### Zn4SeS3 (Amm2): setting the lattice parameter c by varying the share of S replaced by Te

The aim is to find the share of S replaced by Te that brings the lattice parameter c of Zn4SeS3 (Amm2) to 11.7548 Å, with a tolerance of 0.0500 Å. Runs were done with LDA in SIESTA. The available settings are limited to 0, 33.3, 66.7 and 100 %.

A first calculation was made at 33.3 %, giving 11.0578 Å. This is too low, and from one run the direction to go is not known, so a second run is made at 100 %. It gives 11.7476 Å. The result is close enough to the target of 11.7548 Å, and two runs were needed in total.